The task is to find, among 13 films that contain antimony, one whose electron affinity is 4.210 eV within 0.030 eV. The electron affinity comes from PBEsol calculations in GPAW, run for one candidate at a time.

Here is the band gap of each candidate, taken from earlier calculations:

| candidate | crystal structure | film | band gap (eV) |
|---|---|---|---|
| Ga3Sb2As(100) | Imm2 | 4.2 Å | 1.1 |
| InSb(110) | – | 9 Å, Sb at the surface | 0.7 |
| MgSnSb2(11-20) | R3m | 9.3 Å | 0.3 |
| AlGa3Sb4(11-20) | P3m1 | 6.5 Å | 0.4 |
| GaBSb2(11-20) | P3m1 | 7.9 Å | 0.4 |
| Ga3SbAs2(100) | Imm2 | 4.1 Å | 1.3 |
| Al2GaSb3(11-20) | P3m1 | 8.7 Å | 0.6 |
| KAg2SbTe4(100) | I-42m | 18.3 Å | 0.4 |
| Al2SbAs(11-20) | P3m1 | 4.2 Å | 1.7 |
| ZnAlSbTe(11-20) | R3m | 8.7 Å | 1.2 |
| Ca2SbCl(11-20) | P3m1 | 9.2 Å | 1.3 |
| Bi3SbTe3S3(010) | Cm | 6.3 Å | 0.8 |
| Al6Sb3As2P(010) | Cm | 18.7 Å | 0.4 |

Among films that contain antimony, a larger band gap has mostly gone with a smaller electron affinity in earlier results, so the next candidate is chosen accordingly.

First up is Al2SbAs(11-20). Its electron affinity comes out at 3.834 eV.

To bring the value up, the next candidate has a smaller band gap: Ga3SbAs2(100) (1.3 eV). The result is 3.822 eV.

The result for Ga3SbAs2(100) moved away from the target, against the rule of thumb, so the band gap is not all that matters here. The search goes on. To bring the value up, the next candidate has a smaller band gap: Bi3SbTe3S3(010) (0.8 eV). The result is 4.227 eV.

That matches the target within the tolerance, so the search stops with this crystal.